Calculations with SevenNet-0 in SevenNet 0.13.0 were used to find the thickness of a film with (010) faces that brings the mean nearest-neighbour distance of CsRbCu2O4 (Amm2) to 2.0896 Å within 0.0005 Å. Calculations are available only at 5.1, 7.6, 10.2 and 12.7 Å.

At 7.6 Å, the first calculation yields 2.0840 Å.

Since the result falls short of the target and one run does not indicate the direction, a second calculation was made at 10.2 Å. It yields 2.0896 Å.

This is within the tolerance, and the search ends after two runs.